At which biaxial strain in the (001) plane does the volume per atom of CdSn2O5 (Cmcm) reach 14.237 Å³, within 0.030 Å³? PBE calculations in VASP 6.6.1 answer this. The answer is limited to the computed settings, which are -4.5, -3, -1.5 and 0 %.

Starting at 0 %, the run gives 14.716 Å³. The last result is too high. As stretching a crystal usually gives it more volume, the next candidate is -3 %, whose run gives 14.250 Å³. The result lies within the tolerance, and the search stops here.